Calculations with PET-MAD-S 1.6 in UPET are used to identify, among 9 crystals of space group I-4m2, a crystal with a shear modulus of 39.33 GPa, within 1.00 GPa. Candidates are taken one at a time.

The candidates and their mean nearest-neighbour distances, taken from earlier calculations, are as follows.

| candidate | mean nearest-neighbour distance (Å) |
|---|---|
| Zn4HgS5 | 2.3599 |
| AlGa2P3 | 2.3627 |
| AlGa2Sb3 | 2.6632 |
| Zn3Be2Se4S | 2.3221 |
| GaSb | 2.8444 |
| Ga2InBi2P | 2.6301 |
| AlGa2As3 | 2.4549 |
| MgScS2I | 2.5653 |
| AlGa2N3 | 1.9204 |

Previous results for crystals of space group I-4m2 show mean nearest-neighbour distance and shear modulus varying in opposite directions in most cases, those with a larger mean nearest-neighbour distance having a lower shear modulus. This was used to direct the search.

Starting with MgScS2I, the calculated value is 17.38 GPa. Since the result is too low, Zn4HgS5 is chosen next for its smaller mean nearest-neighbour distance of 2.3599 Å. Its calculated value is 27.96 GPa. To raise the result, a candidate with a smaller mean nearest-neighbour distance is selected: Zn3Be2Se4S (2.3221 Å), giving 39.67 GPa. As the result lies within the tolerance, the search ended with this crystal.